The task is to find the strain along [001] under uniaxial stress at which the uniaxial stress of GeB12C2 (Cm) reaches 10.72 GPa, within 1.00 GPa. This is determined by calculations with PBEsol in GPAW 26.7.0. Calculations are available only at the following settings: -2.4, -1.2, +1.2 and +2.4 %.

At -2.4 %, the calculated value is -11.47 GPa. So far the value is too low. It is known that more stretching needs more tensile stress. The next setting is therefore +1.2 %, which gives 5.56 GPa. The linear estimate is +2.3 %. The next run is therefore at +2.4 %, and it gives 10.96 GPa. This meets the target of 10.72 GPa within the tolerance, and the search stops here.

The runs described above are listed below in the order in which they were performed.

| strain (%) | uniaxial stress (GPa) |
|---|---|
| -2.4 | -11.47 |
| 1.2 | 5.56 |
| 2.4 | 10.96 |